Using EAM in LAMMPS, we look for the share of Ni replaced by Pd that brings the lattice parameter c of FeNi2Pt (Cmmm) to 2.579 Å, within 0.001 Å. Runs are available at 0, 6.25, 12.5 and 25 % and at no other setting, so the answer must be one of these.

We start with 0 % and obtain 2.551 Å. Our first choice is the setting at one end of the range, and the result is too low. Only one side is left to search. We continue with 6.25 %, which gives 2.561 Å. A straight line through the last two runs reaches the target at about 17.5 %. The nearest available setting is 12.5 %, which gives 2.574 Å. We are moving toward the target, but too slowly. A run further on, at 25 %, gives 2.579 Å. With this value inside the tolerance, the search is complete after four runs.